The task was to set the shear strain between [110] and [001] so that NbAl2Ni (I-4m2) had a mean nearest-neighbour distance of 2.661 Å, within 0.001 Å. Calculations with PBEsol in VASP answered it. Runs were possible only at 0, +1.5, +3 and +4.5 %.

First we tried 0 %. That gave 2.668 Å.

The first run sat at the edge of the available settings, and its value came out too high. That left one side to search. +3 % came next and gave 2.661 Å.

The result was close enough to the target of 2.661 Å. The search ended after two runs.